## Finding the share of Ir replaced by W that gives IrO2 (rutile) a chosen lattice parameter c

This search looks for the share of Ir replaced by W that gives IrO2 (rutile) a lattice parameter c of 3.1533 Å, to within 0.0060 Å. Each run is a PBEsol calculation in the unnamed plane-wave code. Calculations are available only at 0, 25, 50, 75 and 100 %.

At 75 %, the first result is 2.7787 Å. This falls short of the target. A second run is needed to find the direction. At 100 %, the value is 2.6688 Å. The target lies in the other direction. The next run is made at 50 %. It gives 3.1271 Å. The target is still further on. The next run is made at 0 %. It gives 3.1531 Å. The result lies within the tolerance. No further runs were needed.